Task for GaIn2N3 (Pm): tune the strain along [010] under uniaxial stress until the volume per atom hits 14.168 Å³, within 0.010 Å³. All runs use PBEsol in VASP. The setup allows runs at -2.4, -1.2, 0, +1.2 and +2.4 % and at no other settings.

At -2.4 % the calculation returns 13.890 Å³. The value so far is too low. Since stretching a crystal usually gives it more volume, the next run moves to 0 %, which gives 14.040 Å³. Drawing a straight line through the last two points puts the target near +2.0 %. At +2.4 %, the nearest option, we obtain 14.168 Å³. The value is close enough to 14.168 Å³, so the search closes after three runs.